Using r2SCAN in the unnamed plane-wave code, we calculate the elastic constant C11 of 12 crystals of space group P-62m one at a time until one comes to 165 GPa, within 20 GPa. Earlier calculations give the following values of mean nearest-neighbour distance for the candidates.

| candidate | mean nearest-neighbour distance (Å) |
|---|---|
| ThRb2F6 | 2.4439 |
| TaMo2N3 | 2.1886 |
| ThCs2F6 | 2.4899 |
| TaW2N3 | 2.2002 |
| Mg3ZnIn2 | 2.9825 |
| Fe6Ge2C | 2.2515 |
| TaC | 2.1624 |
| Ta2VN3 | 1.9992 |
| ThNa2F6 | 2.2661 |
| Ta2WN3 | 2.0524 |
| YAgSi | 2.7778 |
| ThK2F6 | 2.4062 |

Earlier results for crystals of space group P-62m show that those with a larger mean nearest-neighbour distance mostly have a lower elastic constant C11. This guides the choice of the next candidate. The first candidate is Mg3ZnIn2, with an elastic constant C11 of 63 GPa. Too low. The next candidate, YAgSi, has a smaller mean nearest-neighbour distance (2.7778 Å) and gives 161 GPa. So this crystal is the answer, matching 165 GPa closely enough.